Our target is a band gap of 1.44 eV, with a tolerance of 0.05 eV. The candidates are 9 crystals that contain silver. We compute their band gaps one by one with PBEsol in FLEUR. The geometries used here come from an earlier relaxation with HSE06. Each candidate's mean atomic mass is given below. These values are known before the search begins.

```
candidate           mean atomic mass (u)
AlAgSe2 (R-3m)                      73.2
GaAgO2 (R-3m)                       52.4
AlAgO2 (R-3m)                       41.7
InAgSe2 (I-42d)                     95.2
CaMgInAgSe4 (I-4)                   75.4
LiAl3Ag2Te6 (P31m)                  89.1
AgBS2 (I-42d)                       45.7
ScAgS2 (P-42_1m)                    54.2
InAgO2 (R-3m)                       63.7
```

Among crystals that contain silver, a higher mean atomic mass mostly goes with a smaller band gap. This is known from earlier results. It helps us choose the next candidate.

Step 1: calculate InAgSe2. The result is 0.00 eV. This is too low. So we choose a crystal with a lower mean atomic mass: GaAgO2, with 52.4 u. It gives 0.62 eV. We are below the target. We therefore move to a lower mean atomic mass. The candidate AlAgO2 has 41.7 u and gives 1.46 eV. The value matches the target within the tolerance. This crystal is the one sought, found after three runs.